The aim here is to find the thickness of a film with (10-10) faces at which Ta2C (CdI2 type) attains a density of states near the Fermi level of 0.62 states/eV per atom, to within 0.01 states/eV per atom. The answer comes from calculations with PBEsol, run in SIESTA 5.4.2. Before these calculations, the structures were relaxed with a different method, PBE. Within this study, a crystal can be computed at 5.4, 8.1, 10.8 and 13.5 Å only.

A first calculation at 10.8 Å yields 0.65 states/eV per atom. The result is too high. To learn which way the value moves, a second calculation is made at 5.4 Å, which returns 0.93 states/eV per atom.

The last step went the wrong way, so the next run is at 13.5 Å, on the other side. It gives 0.62 states/eV per atom. This meets the target within the tolerance, and three runs were needed in all.